Using MS0 in VASP, we calculate the formation energy of 13 crystals that contain germanium one by one until we find a value within 0.1000 eV/atom of -2.6566 eV/atom.

From earlier calculations, the volume per atom of each candidate is already known:

```
candidate         structure  volume per atom (Å³)
Al2Ga2GeSb2Te            C2                28.014
Ca2SiGeO6             Fm-3m                 9.792
Ga4GeSb2Te            I-42m                27.683
Ba2SiGeO6             Fm-3m                11.550
TiGeO4                I-4m2                11.061
HfTiGe               P4/nmm                17.856
ZrTiGe               P4/nmm                18.268
Al4GeSb2Te            I-42m                28.327
Si5GeSn2               Cmm2                23.674
TiVGe                P4/nmm                14.814
Sr2SiGeO6             Fm-3m                10.485
HfGeN2O                I4mm                15.137
MgCdGe         half-Heusler                21.968
```

Earlier results for crystals that contain germanium show that those with a larger volume per atom mostly have a higher formation energy. We use this to guide the choice of the next candidate. We start with Ba2SiGeO6. It gives -2.4643 eV/atom. Too high. We move to a crystal with a smaller volume per atom, namely Sr2SiGeO6 (10.485 Å³), which gives -2.6300 eV/atom. That meets the requirement, and this crystal is the one the search was after. The search took two runs.